The aim is to find the pressure at which In5SbP2N2 (R3m) has a lattice parameter c of 50.07 Å, within 0.03 Å. The runs use PBEsol in VASP 6.6.1. Calculations are available only at 0, 1, 2, 3 and 4 GPa.

The search starts at 1 GPa. This gives 50.24 Å. So far the value was too high. The search moved to 2 GPa because pressure usually shortens the lattice parameters. This run gave 50.07 Å. This is within the tolerance, and the search ended.